Identifying a crystal with a specified substitution energy among chlorine-doped crystals

The aim is to find which of 16 chlorine-doped crystals has a substitution energy of 2.24 eV, within 0.09 eV. The substitution energy is calculated for one candidate at a time with MACE-MPA-0+D3(BJ) in MACE 0.3.16.

From earlier calculations, the change in volume per atom of each candidate is known. The values are given in the following table.

```
candidate   crystal structure                      defect  change in volume (%)
In2SeS                    R3m  Cl-doped, cell of 28 atoms                 -0.75
BiSb2Te3                 P3m1  Cl-doped, cell of 36 atoms                 -0.27
PtO2                CdI2 type  Cl-doped, cell of 27 atoms                  4.28
GeTe2O6                P2_1/c  Cl-doped, cell of 36 atoms                  1.84
MnPbI4                   R-3m  Cl-doped, cell of 24 atoms                 -1.52
TiO2                   P3_121  Cl-doped, cell of 27 atoms                  9.32
HfSnO4                  P-3m1  Cl-doped, cell of 24 atoms                  4.46
Pt2Sn3S10                C2/m  Cl-doped, cell of 45 atoms                  0.82
SnSeS                    P3m1  Cl-doped, cell of 27 atoms                  0.62
Ga2Se3                 I4_1md  Cl-doped, cell of 40 atoms                 -0.75
W2SeS3                   P3m1  Cl-doped, cell of 24 atoms                 -0.09
Mo2TeSe3                P-6m2  Cl-doped, cell of 36 atoms                 -0.82
Zn2TeSe                 P-4m2  Cl-doped, cell of 32 atoms                  0.39
SrBi2O6                 P-31m  Cl-doped, cell of 27 atoms                  4.52
Zn6TeSe3S2                 Pm  Cl-doped, cell of 24 atoms                 -0.24
Al2SeS                    R3m  Cl-doped, cell of 32 atoms                  0.14
```

The choice was guided by earlier results for chlorine-doped crystals, in which a larger change in volume per atom mostly comes with a higher substitution energy.

The first calculation is for Cl-doped Pt2Sn3S10 and gives -0.56 eV.

The value is under the target. Next is Cl-doped SrBi2O6, whose change in volume per atom is larger, at 4.52 %. The result is 0.06 eV.

The value is below the target, and Cl-doped TiO2, with a larger change in volume per atom of 9.32 %, is tried next. It gives 2.25 eV.

The result matches the target of 2.24 eV, so this is the crystal sought. The search took three runs.